The goal is a longitudinal speed of sound of 8.59 km/s, to within 0.20 km/s, among 13 crystals that contain magnesium. Candidates are calculated one after another with PBEsol in VASP.

The candidates and their volumes per atom, as obtained in earlier calculations:

```
candidate           volume per atom (Å³)
CaMg2CdS4 (Cm)                      24.9
MgZnCd2Te4 (Cm)                     32.4
MgZn3CdSe5 (Imm2)                   24.2
Mg2Ge2SbAs2P (C2)                   25.4
Mg4ZnO5 (C2/m)                       9.4
Mg2Ga3InO8 (R-3m)                   11.0
MgZn3Se2S2 (Cmm2)                   21.6
Mg3Zn2CdO6 (P31m)                   12.5
Mg3Sb (Cu3Au type)                  22.3
MgTiB4 (Pmmm)                        8.8
MgZn3Se2S2 (R3m)                    21.6
MgVO3 (Cmcm)                        13.9
MgHgS2 (R3m)                        24.0
```

Among crystals that contain magnesium, a larger volume per atom has mostly gone with a lower longitudinal speed of sound in earlier results, and the search uses this.

We start with Mg3Zn2CdO6 and obtain 6.21 km/s. Since that is too low, MgTiB4, with a smaller volume per atom of 8.8 Å³, is next. Result: 11.29 km/s. A straight line through the last two results gives a target volume per atom of about 10.8 Å³. Mg2Ga3InO8, at 11.0 Å³, is the closest one left and yields 6.97 km/s. A straight line through the last two results puts the target at a volume per atom of about 10.2 Å³. Nearest among the rest is Mg4ZnO5 (9.4 Å³), which gives 8.58 km/s. That is the crystal sought. Search complete after four runs.